The pressure is adjusted until the volume per atom of InSe (P6_3/mmc) lies within 0.1 Å³ of 28.7 Å³. Each run uses MACE-MPA-0+D3(BJ) as implemented in MACE 0.3.16. The calculations are available only at the following settings: 0, 0.5, 1, 1.5 and 2 GPa.

The initial setting is 1.5 GPa. It gives 29.0 Å³. The value obtained so far was too high. It is known that pressure lowers the volume per atom. The next run therefore used 2 GPa, on the side this points to. It gave 28.7 Å³. The target was 28.7 Å³, and this result lies within the tolerance. The search therefore ends.